## Tuning the minimum direct gap of ScF3 (ReO3 type) by strain along [110] under uniaxial stress

At which strain along [110] under uniaxial stress does ScF3 (ReO3 type) have a minimum direct gap of 7.71 eV, within 0.01 eV? This is determined with r2SCAN calculations in Quantum ESPRESSO. Structural relaxation was done separately, with PBEsol, before these runs. Runs are possible only at -3, -2, -1 and 0 %.

The search begins at −3 %, with a result of 7.66 eV. The opening run at the end of the available range fell short of the target. With one side excluded, −2 % is tried next. It gives 7.71 eV. That meets the target within the tolerance. The search stops here after two runs.